The aim is to find the biaxial strain in the (10-10) plane at which the volume per atom of WMoB4 (R-3m) comes to 8.925 Å³, within 0.020 Å³. Calculations with PBEsol in Quantum ESPRESSO 7.5 are used for this. Runs can be carried out at the following settings only: -1.5, -0.75, 0, +0.75 and +1.5 %.

The search begins at 0 %, with a result of 9.024 Å³. The value obtained is too high. Physically, stretching a crystal usually gives it more volume. The search accordingly proceeds to -1.5 %, with a result of 8.827 Å³. Drawing a straight line through the last two results places the target at about -0.75 %. The run is made at -0.75 %, the nearest setting, and gives 8.925 Å³. Since this is within the tolerance, the search is closed, having taken three runs in total.

The runs described above are tabulated here in chronological order.

```
strain (%),volume per atom (Å³)
0,9.024
-1.5,8.827
-0.75,8.925
```